I wanted to find out which of 9 crystals with the Heusler structure had a minimum optical phonon frequency of 62.26 cm⁻¹, within 5.00 cm⁻¹. The candidates were calculated one at a time with PBE in the unnamed code.

For each candidate, the mean nearest-neighbour distance was known from earlier calculations. The values were as follows.

```
candidate  mean nearest-neighbour distance (Å)
TiCr2Mo                                 2.6114
TiAl2Pt                                 2.7032
TiCo2Mo                                 2.5976
NaSrIn2                                 3.4132
Ta2InMo                                 2.8718
MnPd2Ge                                 2.6938
TiZnIr2                                 2.6529
ZnIn2Ag                                 3.0572
Ni2AgSn                                 2.6818
```

Among crystals with the Heusler structure, a larger mean nearest-neighbour distance had mostly come with a lower minimum optical phonon frequency in earlier results, so this trend was followed when picking candidates.

1. First, MnPd2Ge was calculated, giving a minimum optical phonon frequency of 98.23 cm⁻¹.
2. This was too high, so a crystal with a larger mean nearest-neighbour distance was chosen next: Ta2InMo, whose mean nearest-neighbour distance was 2.8718 Å. It gave 69.02 cm⁻¹.
3. Because the result was too high, the search turned to a larger mean nearest-neighbour distance. ZnIn2Ag, with a mean nearest-neighbour distance of 3.0572 Å, gave 63.19 cm⁻¹.

This was the crystal that was being looked for, so the search ended.